At which biaxial strain in the (001) plane does the volume per atom of NbVS4 (Cmmm) reach 19.193 Å³, within 0.040 Å³? This section answers the question with MACE-MPA-0 calculations in MACE. The runs can only be made at the following settings: 0, +1, +2 and +3 %.

As a starting point, we take 0 %. The result is 18.968 Å³.
We know that stretching a crystal usually gives it more volume. With the current value too low, this points to +2 % as the next setting, which gives 19.433 Å³.
A linear estimate from the last two runs puts the target near +1.0 %. The nearest setting we can use is +1 %. It gives 19.191 Å³.
This meets the tolerance, and the search finishes.